The question is which of 12 crystals that contain silicon has a mean nearest-neighbour distance of 2.03 Å, within 0.03 Å. I calculated candidates one at a time using PET-OMAD-S in UPET. For each candidate the mean atomic mass is already known and given here.

```
candidate	structure	mean atomic mass (u)
Ta4Si3Ge	Pmmm	110
SrAuSi3	I4mm	74
Zr3HfSi8	Amm2	56
Si5C2	R3m	23
Sr3CaSi8	C222	44
Co2Si	P6_3/mmc	49
Li2HgSiSe4	Aem2	70
SiGe2Pb	Ima2	95
TiWSi4	F222	57
TaSi5C6	P3m1	33
W2SiGeO8	Pmmm	50
Ge2SiN4	Cc	33
```

Among crystals that contain silicon, a higher mean atomic mass has mostly gone with a larger mean nearest-neighbour distance in earlier results, so I let that guide which candidate to try.

1. The search starts at SiGe2Pb, whose mean nearest-neighbour distance is 2.49 Å.
2. Above the target, so I went to a lower mean atomic mass. TiWSi4 (57 u) gives 2.50 Å.
3. The result for TiWSi4 moved away from the target, against the rule of thumb, so mean atomic mass is not all that counts. I continued the search. To bring the value down I chose Si5C2, with a lower mean atomic mass (23 u). It gives 2.01 Å.

That is close enough to 2.03 Å, so the search ends with this crystal.